Using VASP with r2SCAN, I searched for the thickness of a film with (110) faces at which the ionisation energy of GaP (zinc blende) comes to 5.64 eV, within 0.01 eV. Calculations were possible at 5.8, 7.7, 9.6 and 11.5 Å, and at no other settings.

The first calculation, at 9.6 Å, gives 5.56 eV. That's too low, and one run doesn't show which way to go, so the next is at 11.5 Å. It gives 5.55 eV. The last step went the wrong way, so next is 7.7 Å, on the other side. It gives 5.61 eV. Right direction, not far enough yet. Going on to 5.8 Å gives 5.64 eV. That meets the target of 5.64 eV: 5.8 Å gives 5.64 eV, after four runs in total.